This search concerns 14 crystals that contain strontium, of which one with a transverse speed of sound within 0.1 km/s of 4.4 km/s is to be found. Each candidate is evaluated separately in the unnamed code with PBEsol.

The candidates and their previously known mean atomic masses are as follows.

```
candidate             structure  mean atomic mass (u)
Sr3PbO4                   Pm-3m                    67
BaSr5O6                   P-62m                    56
CsSrI3         cubic perovskite                   120
Sr2NbAlO6                P4/mmm                    39
Sr2ScRuO6                 Fm-3m                    42
SrMg2InSn                  I4mm                    74
Sr3NiO4                   Pm-3m                    48
SrCaRu2O6                P4/mmm                    43
BaSr2Pt3Sb3                 R32                   140
BaSrHfTiO6                 Pmm2                    55
SrCa4O5                    C2/m                    33
SrCaSb                   I4/mmm                    83
Ba2SrCaLi4Bi4              C2/m                   106
Sr4TiSnO8                  C2/m                    46
```

Among crystals that contain strontium, a higher mean atomic mass has mostly been found together with a lower transverse speed of sound in earlier results, and the search is guided accordingly. The search begins with Sr3PbO4, giving 2.9 km/s. Being below the target, the result points to a lower mean atomic mass. For SrCa4O5 (mean atomic mass 33 u), the calculation gave 4.4 km/s. With this result inside the tolerance, the search among the crystals was concluded after two runs.